# A search over biaxial strain in the (001) plane for a chosen volume per atom of ZrTiN2 (P4/mmm)

The aim was to find the biaxial strain in the (001) plane at which the volume per atom of ZrTiN2 (P4/mmm) reached 10.80 Å³, within 0.02 Å³. This was done with LAK calculations in VASP 6.6.1. Runs could be performed only at -2.4, -1.6, -0.8 and 0 %.

The first value obtained, at 0 %, was 11.22 Å³. The value so far was too high. Since stretching a crystal usually gives it more volume, the next run used −1.6 %, which gave 10.94 Å³.

A straight line through the last two runs reached the target at about −2.40 %. The nearest available setting was −2.4 %, which gave 10.79 Å³. That value was close enough to 10.80 Å³, and no further runs were made. In total the search took three runs.